Let's find the pressure at which the mean nearest-neighbour distance of TaMo2N3 (P-3m1) hits 2.151 Å, within 0.001 Å. We use VASP 6.6.1 with PBEsol for each run. Keep in mind that runs are possible only at 0, 3, 6 and 9 GPa, and at no other setting.

A first run at 9 GPa gives 2.141 Å.

Here the physics tells us where to go: pressure usually brings the atoms closer together. Our value is too low, so we step to 3 GPa and get 2.151 Å. This is close enough to 2.151 Å, and we can stop after two runs.